## Selecting one of the films that contain tin by its surface energy

Among 17 films that contain tin, we look for one with a surface energy of 0.579 J/m² ± 0.070 J/m². Candidates are calculated one by one with r2SCAN in the unnamed plane-wave code. Earlier calculations give the mean nearest-neighbour distance of each candidate:

| candidate | crystal structure | film | mean nearest-neighbour distance (Å) |
|---|---|---|---|
| CuAuSn2(11-20) | P312 | 11.0 Å | 2.642 |
| SnPb4Te2S3(010) | I4mm | 9.3 Å | 2.857 |
| NiAuSn8(010) | C222 | 5.8 Å | 2.686 |
| Li2SnF6(10-10) | P-31m | 17.5 Å | 1.963 |
| InSn(010) | Cmme | 9.3 Å | 3.191 |
| CuAuPdSn2(11-20) | P3m1 | 4.4 Å | 2.667 |
| LiNi2Sn(110) | Heusler | 10.6 Å | 2.497 |
| Cu2SnTe3(010) | Imm2 | 19.3 Å | 2.586 |
| GeSn4Te5(100) | I4 | 19.7 Å | 2.913 |
| SnPbTeS(11-20) | R3m | 11.0 Å | 2.739 |
| Sn3N4(0001) | P6_3/m | 5.2 Å | 2.001 |
| VSn2(010) | Fddd | 4.7 Å | 2.583 |
| ZnSnAsP(010) | Cc | 8.1 Å | 2.414 |
| Sn2Te5(010) | C2/m | 8.6 Å | 2.818 |
| ZrPtSn(110) | half-Heusler | 11.3 Å | 2.698 |
| Ge2Sn3C(11-20) | P3m1 | 8.1 Å | 2.403 |
| AuSn2(100) | Pbca | 6.9 Å | 2.722 |

Among films that contain tin, a larger mean nearest-neighbour distance has mostly gone with a lower surface energy in earlier results, and the search uses this.

The first candidate is ZnSnAsP(010), with a surface energy of 0.724 J/m². The value is too high. Moving to a larger mean nearest-neighbour distance, we take LiNi2Sn(110), whose mean nearest-neighbour distance is 2.497 Å, and obtain 1.113 J/m². Contrary to what its mean nearest-neighbour distance suggests, the value for LiNi2Sn(110) moved away from the target. Factors other than the mean nearest-neighbour distance matter, and the search goes on. To bring the value down, the next choice has a larger mean nearest-neighbour distance: Sn2Te5(010), with 2.818 Å, giving 0.297 J/m². The last two results, joined by a straight line, point to a mean nearest-neighbour distance of roughly 2.707 Å. Among those left, ZrPtSn(110) is closest at 2.698 Å, and its result is 1.917 J/m². Drawing a straight line through the last two points gives a mean nearest-neighbour distance of about 2.797 Å for the target. SnPbTeS(11-20), with 2.739 Å, is the nearest remaining candidate and gives 0.315 J/m². The value is too low. Moving to a smaller mean nearest-neighbour distance, we take AuSn2(100), whose mean nearest-neighbour distance is 2.722 Å, and obtain 0.626 J/m². The result meets the target, so this crystal ends the search.